We want to find the strain along [001] under uniaxial stress at which the volume per atom of Si2Ge (Cm) comes to 20.78 Å³, to within 0.01 Å³, using Tersoff calculations in LAMMPS. The calculations can be done at -0.75, 0, +0.75 and +1.5 % and at no other settings.

Our first calculation was done at 0 %. It gives 20.85 Å³. Our current value was too high. Physics helps here: stretching a crystal usually gives it more volume. That fixes the side of the next setting, −0.75 %, and the run there gave 20.77 Å³.

This result is inside the tolerance, so the search is complete. For exactly 20.78 Å³, interpolation between the runs gives a setting of about −0.656 %.